Which of the 14 crystals that contain molybdenum reaches a formation energy of −0.6767 eV/atom, within 0.0300 eV/atom, follows from calculations with PBE+D3(BJ) in VASP, run for one candidate at a time.

Earlier calculations provide the volume per atom of every candidate. The table shows these values.

```json
[
  {"candidate": "Mo3SnSe2S6", "structure": "P3m1", "volume per atom (Å³)": 18.945},
  {"candidate": "Ti2WMoTe3Se4S", "structure": "Pm", "volume per atom (Å³)": 21.599},
  {"candidate": "NbMo3Se4S4", "structure": "Pm", "volume per atom (Å³)": 18.814},
  {"candidate": "TaMo3Se2S6", "structure": "P3m1", "volume per atom (Å³)": 18.229},
  {"candidate": "Mo4TeSe2S5", "structure": "Pm", "volume per atom (Å³)": 18.682},
  {"candidate": "WMoTe4", "structure": "P-6m2", "volume per atom (Å³)": 24.204},
  {"candidate": "ReMoTe4", "structure": "P-6m2", "volume per atom (Å³)": 24.214},
  {"candidate": "W3MoTe2Se5S", "structure": "Pm", "volume per atom (Å³)": 20.716},
  {"candidate": "ReMo3Se3S5", "structure": "Cm", "volume per atom (Å³)": 18.009},
  {"candidate": "TaWMo2Te8", "structure": "Pm", "volume per atom (Å³)": 24.482},
  {"candidate": "WMoS4", "structure": "C2/m", "volume per atom (Å³)": 17.345},
  {"candidate": "Ta2WMoSe8", "structure": "P3m1", "volume per atom (Å³)": 20.595},
  {"candidate": "Mo2Se3S", "structure": "P2/m", "volume per atom (Å³)": 19.123},
  {"candidate": "Mo4Se3S5", "structure": "Cm", "volume per atom (Å³)": 18.151}
]
```

In earlier results for crystals that contain molybdenum, the formation energy is mostly higher when the volume per atom is larger. The candidates are chosen with this in mind.

The first result, for TaMo3Se2S6, is −0.9537 eV/atom. The result falls short of the target. The search moves to a larger volume per atom and takes Ta2WMoSe8 (20.595 Å³), which gives −0.6968 eV/atom. With this match, the search concludes after two runs.